Locating a crystal with a given isotopically pure lattice thermal conductivity at 300 K among crystals of space group R3m that contain phosphorus

We have 10 crystals of space group R3m that contain phosphorus and want one with an isotopically pure lattice thermal conductivity at 300 K of 32 W/(m K), give or take 1 W/(m K). The isotopically pure lattice thermal conductivity at 300 K is obtained from PBEsol calculations in VASP, for one candidate after another.

The Debye temperature of each candidate is known from earlier calculations and is listed below.

\begin{tabular}{lr}
\hline
candidate & elastic Debye temperature (K) \\
\hline
Al4As3P & 408.97 \\
In5As3P2 & 256.88 \\
Ga5Sb3P2 & 300.76 \\
AlGa4P5 & 447.88 \\
InSiP & 358.57 \\
Al4AsP3 & 483.63 \\
AlTlAsP & 269.70 \\
Al3B2As3P2 & 485.12 \\
Al3Ga2As3P2 & 398.57 \\
AlInP2 & 374.73 \\
\hline
\end{tabular}

Among crystals of space group R3m that contain phosphorus, a higher Debye temperature has mostly gone together with a higher isotopically pure lattice thermal conductivity at 300 K in earlier results, and we use this to choose.

1. Our first choice is AlGa4P5. Its isotopically pure lattice thermal conductivity at 300 K is 55 W/(m K).
2. The value exceeds the target, so we turn to a crystal with a lower Debye temperature. For AlTlAsP, at 269.70 K, the result is 16 W/(m K).
3. The linear estimate from the last two results places the target near a Debye temperature of 342.80 K. The closest remaining candidate is InSiP, at 358.57 K, which yields 33 W/(m K).

This result is within the tolerance of the target value, so the search stops, having needed three runs.